Selection of crystals of space group C2 by effective electron mass

Which of 10 crystals of space group C2 has an effective electron mass of 0.749 mₑ, within 0.010 mₑ? The effective electron mass is calculated for one candidate at a time with PBEsol in VASP. The crystal structures had been relaxed with PBE before these calculations.

Earlier calculations give the band gap of each candidate. They are listed below.

| candidate | band gap (eV) |
|---|---|
| YSc2Al2GaN6 | 1.131 |
| Si3SnS8 | 2.207 |
| SiGe3O8 | 3.551 |
| Zr3SiGe2N8 | 1.509 |
| Zr3Si3N8 | 1.571 |
| Zr2GeO6 | 4.455 |
| SiSn3S8 | 2.021 |
| HfSi4Ge2SnO16 | 3.679 |
| Ga3In2P5 | 0.951 |
| GeC2O6 | 4.013 |

Earlier data on crystals of space group C2 link the band gap to the effective electron mass. A larger band gap there mostly means a larger effective electron mass. This directs the search.

1. First candidate: SiSn3S8, with an effective electron mass of 0.423 mₑ.
2. This is too low. A crystal with a larger band gap is next: GeC2O6, with 4.013 eV. It gives 0.772 mₑ.
3. By a straight line through the last two results, the target lies at a band gap of about 3.882 eV. Among those not yet calculated, HfSi4Ge2SnO16 is closest, with 3.679 eV. Its result is 0.752 mₑ.

The search ends with this crystal, after three runs. Its result is within the tolerance.